We look among 11 crystals that contain hafnium for one with a volume per atom of 12.326 Å³, within 0.500 Å³. The candidates are calculated one after the other with MACE-MPA-0+D3(BJ), using MACE. For each candidate we already know the mean atomic mass, as listed below.

| candidate | mean atomic mass (u) |
|---|---|
| Hf4Se3S5 (Cm) | 92.6 |
| HfSi2SnO8 (I-4m2) | 40.1 |
| MgScHfIn5O12 (C2) | 50.7 |
| ZrHfSn2O8 (Cmm2) | 52.9 |
| Ba2Sr2Zr3HfO12 (P-1) | 54.7 |
| HfSnO4 (P2_1/m) | 60.2 |
| CeHfO4 (P4/mmm) | 63.8 |
| HfSn3S8 (P-3m1) | 65.9 |
| HfSi2N4 (Imma) | 41.5 |
| Zr3HfO8 (Immm) | 48.3 |
| Ba2HfTiO6 (Pmm2) | 59.7 |

Within crystals that contain hafnium, earlier calculations suggest that a higher mean atomic mass usually comes with a larger volume per atom. That tendency guides which candidate is tried next.

First, Hf4Se3S5 is calculated, giving 22.434 Å³. As the result lies above the target, the next choice is Ba2HfTiO6, with a lower mean atomic mass of 59.7 u. It gives 13.908 Å³. From the last two results, a straight line suggests a mean atomic mass of about 53.6 u. The remaining candidate closest to this is ZrHfSn2O8 (52.9 u), giving 12.627 Å³. Since this agrees with 12.326 Å³, the crystal sought has been found, after three runs.